A value of the biaxial strain in the (10-10) plane is looked for at which the band gap of Zn2HgTe2Se (P3m1) lies within 0.020 eV of 0.209 eV. The calculations are done in VASP 6.6.1 with rSCAN. For the relaxation of the crystal structures, which was done before these calculations, r2SCAN had been used. For this question, the settings at which runs can be carried out are 0, +1.5, +3 and +4.5 %, and no others.

A value of 0.453 eV is found in the first run, which is made at 0 %. The search was started at an extreme setting, and the result came out too high. Only one direction is left open. With +3 %, the next run yields 0.222 eV. At +3 %, 0.222 eV is obtained, which is close enough to 0.209 eV. In total, two runs were needed.